Which of 14 point defects in crystals that contain nitrogen has a substitution energy of 4.5 eV, to within 0.2 eV? Each candidate is calculated in turn with MACE-MPA-0 in MACE 0.3.16. Earlier calculations give the following change in volume per atom for the candidates:

\begin{tabular}{lrrr}
\hline
candidate & crystal structure & defect & change in volume (\%) \\
\hline
MgGeN2 & Pna2\_1 & Si-doped, cell of 32 atoms & 4.2 \\
Sc5AlN6 & P2/m & O-doped, cell of 24 atoms & -0.4 \\
TaNb2N3 & Cm & C-doped, cell of 36 atoms & 0.3 \\
Al2GaIn3N6 & Cm & P-doped, cell of 24 atoms & 4.9 \\
HfN & NiAs type & Se-doped, cell of 48 atoms & 2.6 \\
Sc3Ga2InN6 & P3m1 & S-doped, cell of 48 atoms & 2.4 \\
AcN & wurtzite & Ba-doped, cell of 36 atoms & 0.8 \\
HfNb3C2N2 & P-6m2 & O-doped, cell of 32 atoms & 0.2 \\
ZrHfN2 & Pm & C-doped, cell of 24 atoms & 0.2 \\
HfGeSn2N4 & Cm & In-doped, cell of 32 atoms & 2.5 \\
GaN & zinc blende & Ge-doped, cell of 32 atoms & -0.2 \\
HfTiN2 & P4/mmm & V-doped, cell of 32 atoms & -1.6 \\
Hf5C2N3 & C2/m & B-doped, cell of 30 atoms & 1.2 \\
Si2GeN4 & Pm & Se-doped, cell of 28 atoms & 4.0 \\
\hline
\end{tabular}

Earlier results for point defects in crystals that contain nitrogen show that those with a larger change in volume per atom mostly have a higher substitution energy, which guides the choice of candidate.

1. Starting with C-doped ZrHfN2, the result is 1.2 eV.
2. As the result is too low, the search moves to a larger change in volume per atom, choosing Se-doped HfN (2.6 %). This gives 4.5 eV.

This is the crystal being sought, so the search ends here.